The aim is the biaxial strain in the (001) plane that brings the density of Ni4SiGe3 (Pm) to 7.349 g/cm³, within 0.008 g/cm³. Calculations with MACE-MPA-0 in MACE answer this. Runs exist for 0, +1, +2 and +3 % and for no other setting.

At 0 %, the first run yields 7.513 g/cm³. The value so far is too high. Since stretching a crystal usually lowers its density, the next setting is +1 %, which gives 7.454 g/cm³. A straight line through the last two runs reaches the target at about +2.8 %. The nearest available setting, +3 %, gives 7.345 g/cm³. This meets the target within tolerance, which ends the search.

The table below gives every run in chronological order.

| strain (%) | density (g/cm³) |
|---|---|
| 0 | 7.513 |
| 1 | 7.454 |
| 3 | 7.345 |